We wanted to find the shear strain between [001] and [100] at which Ga3AlAs4 (Pm) had a band gap of 1.220 eV, give or take 0.005 eV. For that we ran HSE06 in VASP 6.6.1. We did not relax the structures in these runs. That had been done beforehand with PBE. Only the settings 0, +1.5, +3 and +4.5 % are admissible for the calculations.

We started at 0 % and got 1.241 eV. That first run, at the outermost setting, gave a value that was too high. Nothing lay past it, so we went the other way to +3 %, and the result was 1.185 eV. Joining the last two results with a straight line pointed to about +1.1 % for the target. The run at +1.5 %, the nearest available setting, gave 1.222 eV. This was close enough to 1.220 eV, so no further runs were needed.